A mean nearest-neighbour distance of 2.9185 Å, within 0.0200 Å, is looked for among 8 crystals that contain silver. Candidates are calculated singly with HSE06 in the unnamed plane-wave code. The table below gives the known mean atomic mass of every candidate.

| candidate | structure | mean atomic mass (u) |
|---|---|---|
| SrAgGe3 | I4mm | 82.68 |
| Ag3Pd | I4/mmm | 107.51 |
| LaGa2Ag3O6 | C2/m | 58.16 |
| AgGaS2 | I-42d | 60.43 |
| MgScAg2 | Heusler | 71.25 |
| MgCuAgSiSe4 | I-4 | 67.46 |
| Ga2CuAgTe3Se | P1 | 96.58 |
| Ag3Au | I4/mmm | 130.15 |

Among crystals that contain silver, a higher mean atomic mass has mostly been found together with a larger mean nearest-neighbour distance in earlier results. The choice of the next candidate was guided by this.

1. The first candidate is LaGa2Ag3O6, for which 2.0705 Å is obtained.
2. Since the value is too low, a higher mean atomic mass is looked for. Ag3Au (130.15 u) is chosen and gives 2.9181 Å.

The target of 2.9185 Å is met within the tolerance, so this crystal is the one that was looked for.